# Choosing the pressure that gives CuBiAsCl (R3m) a target band gap

This search seeks the pressure for which the band gap of CuBiAsCl (R3m) equals 0.39 eV within 0.01 eV. All runs are LDA calculations in VASP. Before these calculations, the structures were relaxed with PBE+D3(BJ). Only the settings 0, 1, 2, 3 and 4 GPa are available for calculation.

Starting at 0 GPa, the result is 0.54 eV.

A value that is too high at the end of the range leaves only one direction open. This was the case for the first run. The next run used 1 GPa. The calculation gave 0.53 eV.

A larger step in the same direction is needed. The run at 2 GPa gives 0.47 eV.

From a straight line through the last two results, the target lies at about 3.3 GPa. The next run is at 3 GPa and gives 0.43 eV.

The last two runs, joined by a straight line, point to about 4.0 GPa. The closest available setting, 4 GPa, gives 0.39 eV.

This is within the tolerance. The search is complete.